Screening crystals of space group P4mm for a desired maximum zone-centre phonon frequency without LO shift

Which of 12 crystals of space group P4mm has a maximum zone-centre phonon frequency without LO shift of 424.0 cm⁻¹, within 10.0 cm⁻¹? The maximum zone-centre phonon frequency without LO shift is calculated with PBE in GPAW 26.7.0, one candidate at a time. Earlier calculations give the bulk modulus of each candidate, listed below.

| candidate | bulk modulus (GPa) |
|---|---|
| Rb2Na2PBr | 14 |
| La2AsClF2 | 67 |
| KNaHI | 12 |
| CsY2AsC | 25 |
| Hf2Si2SeS | 111 |
| Cs2BrCl | 14 |
| K2Na2PBr | 15 |
| BaCa2AsP | 28 |
| CsTlICl | 10 |
| K2Ca2BiAs | 19 |
| W2Si3Ge | 206 |
| CsTlBrCl | 11 |

Within crystals of space group P4mm, earlier data show that crystals with a higher bulk modulus mostly also have a higher maximum zone-centre phonon frequency without LO shift. This is used to direct the search.

The first candidate is Cs2BrCl, whose maximum zone-centre phonon frequency without LO shift comes out as 134.9 cm⁻¹. The result falls short of the target, so the search turns to a higher bulk modulus. With Hf2Si2SeS, whose bulk modulus is 111 GPa, the value is 342.7 cm⁻¹. The value lies below the target. The next candidate has a higher bulk modulus: W2Si3Ge, at 206 GPa, which gives 425.0 cm⁻¹. This crystal fulfils the requirement. No further candidates are examined.